**Finding the share of S replaced by Se that gives Tl3AsS3 (R3m) the wanted band gap**

The question here is at which share of S replaced by Se the band gap of Tl3AsS3 (R3m) reaches 1.86 eV, within 0.02 eV. We answer it with HSE06 calculations in the unnamed plane-wave code. The crystal structures had been relaxed with PBE before these calculations. Runs can only be done at the following settings: 0, 33.3, 66.7 and 100 %.

We start at 66.7 % and get 1.51 eV. That falls short of the target. To see which way to go we need a second run, at 0 %, and it gives 1.86 eV. This falls inside the tolerance, so the search is finished.